**Locating a specified ionisation energy among films with (010) faces that contain nitrogen**

Target: an ionisation energy of 3.05 eV, within 0.10 eV, among 10 films with (010) faces that contain nitrogen. Each candidate is calculated with PBEsol in VASP 6.6.1, one after the other.

Earlier calculations provide the mean nearest-neighbour distance for the candidates as follows.

```
candidate,crystal structure,film,mean nearest-neighbour distance (Å)
CaCd2C3N6(010),C2/m,10.7 Å,1.500
HfTiRuN3(010),Imm2,8.3 Å,2.034
SiGeN2O(010),Cm,7.5 Å,1.690
Al2GaInN4(010),Cm,8.1 Å,1.892
Y2Al4Ga3N9(010),–,"14 Å, Y at the surface",1.932
Ge2SiN4(010),P2_1/m,7.6 Å,1.741
ScAlN2(010),Pmmn,8.7 Å,2.079
MgSiN2(010),Pna2_1,6.5 Å,1.774
Sc2Al4Ga3N9(010),–,"14 Å, Sc at the surface",1.916
YGa2InN4(010),–,"12 Å, Y at the surface",2.002
```

Earlier results for films with (010) faces that contain nitrogen show that those with a larger mean nearest-neighbour distance mostly have a lower ionisation energy. The search uses this to choose the next candidate.

1. The first run, for Sc2Al4Ga3N9(010), yields an ionisation energy of 3.41 eV.
2. To lower the result, the search moves to a larger mean nearest-neighbour distance, choosing Y2Al4Ga3N9(010) (1.932 Å). Its result is 2.95 eV.

With this value inside the tolerance, the crystal is the one sought, and the workflow finishes after two runs.